Which of these 13 crystals with the zinc-blende structure has a maximum zone-centre phonon frequency without LO shift of 545 cm⁻¹, to within 20 cm⁻¹? To find out, we calculate the maximum zone-centre phonon frequency without LO shift for one candidate at a time, using PBEsol in Quantum ESPRESSO. Earlier calculations give us the bulk modulus of every candidate. These values are collected in the following table.

| candidate | bulk modulus (GPa) |
|---|---|
| GeC | 186 |
| SiC | 222 |
| ZnO | 147 |
| AgCl | 39 |
| BeO | 219 |
| HfN | 207 |
| ZnS | 80 |
| MgTe | 36 |
| LiI | 16 |
| CdS | 61 |
| HfC | 164 |
| BAs | 141 |
| HgS | 61 |

Earlier results for crystals with the zinc-blende structure show that those with a higher bulk modulus mostly have a higher maximum zone-centre phonon frequency without LO shift as well. We can use this to guide our choice among the candidates.

We begin the search with HgS. The result is 170 cm⁻¹. Too low. So the next pick has a higher bulk modulus. GeC, with 186 GPa, gives 662 cm⁻¹. Joining the last two results with a straight line points to a bulk modulus near 156 GPa. We choose HfC, whose bulk modulus of 164 GPa is closest, and get 558 cm⁻¹. This matches the target of 545 cm⁻¹, so this crystal is the one we were looking for. The search took three runs.